This record addresses the following question: which of 11 crystals of space group R3 has a formation energy of -1.1135 eV/atom, within 0.0900 eV/atom? The formation energy is calculated for one candidate at a time with PBEsol in GPAW. For reference, the volumes per atom of the candidates, taken from earlier calculations, are as follows.

| candidate | volume per atom (Å³) |
|---|---|
| MnCdAg2Cl6 | 22.297 |
| Si5Ge2SnC4 | 14.348 |
| CaTiSb2S6 | 22.904 |
| Al2RuBiO6 | 10.492 |
| Ru3MoGe4 | 14.313 |
| ScAlGa2O6 | 9.982 |
| Fe2BiAsO6 | 11.763 |
| ScMn2BiO6 | 11.446 |
| LiCuBi2S6 | 21.084 |
| ScAlGaInO6 | 10.649 |
| Ti2MnPbO6 | 11.493 |

The search draws on a tendency seen in earlier results for crystals of space group R3, where those with a larger volume per atom mostly also have a higher formation energy. For Ti2MnPbO6, the first crystal calculated, the formation energy is -2.3065 eV/atom. Too low, so the search moves to a larger volume per atom. Si5Ge2SnC4, with 14.348 Å³, gives 0.2820 eV/atom. The straight line through the two most recent results reaches the target at a volume per atom of about 12.809 Å³. Fe2BiAsO6, whose volume per atom of 11.763 Å³ is nearest, yields -1.1568 eV/atom. As the result falls within the tolerance, this crystal is the one the search was for.